My question here is simple: what pressure brings the minimum direct gap of CaCN2 (R-3m) to 4.752 eV, give or take 0.020 eV? To find out, I ran r2SCAN calculations in GPAW. I could only run the calculations at 0, 5, 10 and 20 GPa, so the answer has to come from those settings.

The first calculation, at 0 GPa, comes out at 4.849 eV.

At the edge of the available range, the first setting gives a value above the target. The search is thus restricted to one side. Setting 5 GPa is tried next and yields 4.756 eV.

This falls within the tolerance, and I stopped there.